**Finding the biaxial strain in the (001) plane that gives Sr2HfMnO6 (P4/mmm) a chosen mean nearest-neighbour distance**

The question: at which biaxial strain in the (001) plane does the mean nearest-neighbour distance of Sr2HfMnO6 (P4/mmm) reach 2.066 Å, within 0.002 Å? Calculations with PBEsol in VASP 6.6.1 answer it. Runs are available only at -2.4, -1.2, 0, +1.2 and +2.4 %.

The search starts at 0 %, which gives 2.087 Å. So far the value is too high. We know that stretching a crystal usually moves its atoms apart. The search therefore moves to -2.4 %. The result is 2.065 Å. That result is close enough to the target of 2.066 Å. The search stops here. Interpolation gives about -2.29 % as the setting for exactly 2.066 Å.